At which biaxial strain in the (100) plane does the density of CdSiAs2 (I-42d) reach 5.166 g/cm³, within 0.008 g/cm³? We answer this with calculations using HISS in the unnamed plane-wave code. For this question, the runs are limited to -1, 0, +1 and +2 %. Other settings cannot be computed here.

We start at 0 % and get 5.110 g/cm³. So far the value is too low. Here some physics helps: stretching a crystal usually lowers its density. Following that, we try −1 % and get 5.164 g/cm³. That is close enough to the target of 5.166 g/cm³, so the search stops here after two runs.